The question here is which of 15 crystals that contain calcium reaches an electronic permittivity of 5.932, give or take 0.100. We calculated the electronic permittivity one candidate at a time, using PBEsol in VASP. The table below lists the band gap of each candidate, taken from earlier calculations.

\begin{tabular}{lrr}
\hline
candidate & structure & band gap (eV) \\
\hline
Rb2Ca2BrCl5 & Cmmm & 4.629 \\
SrCa2Te3 & P-3m1 & 1.395 \\
CaH2 & Pnma & 2.803 \\
CaTeO4 & I4\_1/a & 2.040 \\
Ca3SeS2 & P-3m1 & 1.930 \\
CaLiH3 & cubic perovskite & 1.053 \\
SrCa3Te4 & Pm-3m & 1.403 \\
CaSeO4 & I4\_1/a & 3.389 \\
BaCaZrHfO6 & F-43m & 3.385 \\
CaZr2SnO6 & P4/mmm & 2.640 \\
CaSO4 & I4\_1/a & 6.091 \\
CaTiO3 & I4/mcm & 2.339 \\
CaZrO3 & P4mm & 3.391 \\
CaLa2S4 & I-42d & 1.932 \\
SrCaNF & R3m & 1.797 \\
\hline
\end{tabular}

To pick candidates, we used a trend from earlier results for crystals that contain calcium. There, a larger band gap mostly comes with a lower electronic permittivity. We started with SrCa3Te4, which gives 6.719. This is higher than we want, so we went to CaTeO4, whose band gap of 2.040 eV is larger. We get 4.093. That falls short of the target. Moving to a smaller band gap, we tried SrCaNF at 1.797 eV, which gives 4.628. In the end the search came up empty. To hit 5.932, we would need a crystal whose band gap is between 1.403 eV and 1.797 eV, going by the trend in our results and the rule we followed. There is no untried candidate in that range, so we stopped after three runs. The closest value we saw was 6.719, for SrCa3Te4.